# Finding the strain along [100] under uniaxial stress that gives In5P3N2 (Imm2) a target volume per atom

Using SIESTA at the vdW-DF-cx level, we searched for the strain along [100] under uniaxial stress giving In5P3N2 (Imm2) a volume per atom of 21.424 Å³, within 0.010 Å³. The settings open to us are limited to -2.25, -1.5, -0.75 and 0 %.

A first calculation at 0 % yields 21.568 Å³. So far the result is too high, and stretching a crystal usually gives it more volume. That points to −0.75 %, which gives 21.498 Å³. Linearly, the target should lie near −1.54 %. The closest setting available is −1.5 %, and it gives 21.424 Å³. This is close enough to 21.424 Å³, and the search ends after three runs.